### Candidates for a given effective hole mass from crystals that contain magnesium

This search covers 13 crystals that contain magnesium. The target is an effective hole mass of 1.61 mₑ, within 0.06 mₑ. LDA calculations in CP2K are run for one candidate at a time. The atomic positions and cell shapes were taken from a prior PBEsol relaxation. The band gap of each candidate is known from earlier calculations. The values are listed below.

| candidate | band gap (eV) |
|---|---|
| MgCr4CdSe8 (F-43m) | 0.4 |
| MgTlCl3 (P6_3/mmc) | 4.1 |
| MgZn6CdO8 (Cm) | 0.7 |
| MgSnO3 (R-3) | 2.6 |
| MgZn4Hg3S8 (Pm) | 0.5 |
| Mg2Ge2N3Cl3 (R3) | 1.7 |
| MgGe2PbN4 (Cm) | 1.0 |
| Mg2GeS2O2 (Cm) | 0.9 |
| Mg2SiGeO6 (R3) | 4.5 |
| Mg2Zn2SiGeO8 (Imm2) | 2.4 |
| MgSiN2 (Pna2_1) | 4.1 |
| MgZn4O5 (R3m) | 0.9 |
| Mg2SiGeN4 (Pc) | 3.5 |

Earlier results for crystals that contain magnesium show that those with a larger band gap mostly have a larger effective hole mass. This trend guides the choice of candidates.

Candidate one is Mg2Ge2N3Cl3. Its calculated effective hole mass is 0.95 mₑ. The value is below the target. The next candidate needs a larger band gap. Mg2SiGeN4 has 3.5 eV and gives 1.51 mₑ. The result falls short of the target. So we choose MgTlCl3, whose band gap is larger at 4.1 eV. Its result is 1.64 mₑ. MgTlCl3 gives 1.64 mₑ, which meets the target. Three runs were made in all.